The target is a mean nearest-neighbour distance of 1.949 Å for ScAlO3 (Pnma), with a tolerance of 0.002 Å. We vary the strain along [001] under uniaxial stress and compute each setting with MACE-MPA-0 in MACE 0.3.16. The setup permits runs at -3, -1.5, 0, +1.5 and +3 %. No intermediate or further settings enter the calculation.

Starting at 0 %, we find 1.941 Å. So far the value is too low. We know that stretching a crystal usually moves its atoms apart. The next run therefore uses +1.5 % and returns 1.950 Å. This is close enough to the target of 1.949 Å, and the protocol ends after two runs.